Goal: among 9 crystals that contain calcium, find one with a formation energy of -1.16 eV/atom (tolerance 0.07 eV/atom). Each candidate is calculated separately in VASP at the PBEsol level.

From previous calculations, the volume per atom of each candidate is listed below.

```
candidate,volume per atom (Å³)
CaLuScTe2Se2 (P2/m),28.24
SrCaCd4P4 (C2/m),22.47
Ca3V2O8 (C2/m),12.84
BaCaPI (Pmm2),44.19
CaAl2Se4 (I-4),25.30
SrCa3Ti2Pb2O12 (P-4),12.64
CaCuSnO4 (I4mm),11.66
Ca3LaTa3O12 (R3m),12.58
CaZrFe2O6 (R32),10.22
```

For crystals that contain calcium, earlier results link a larger volume per atom with a higher formation energy in most cases. Candidates are picked with this in mind.

1. Beginning with Ca3LaTa3O12 gives -3.13 eV/atom.
2. The result lies below the target. The next candidate therefore has a larger volume per atom: CaLuScTe2Se2, at 28.24 Å³, which gives -1.58 eV/atom.
3. The result is below target. Next comes BaCaPI, whose volume per atom is larger at 44.19 Å³, and it gives -1.16 eV/atom.

Match found. The search ends with this crystal.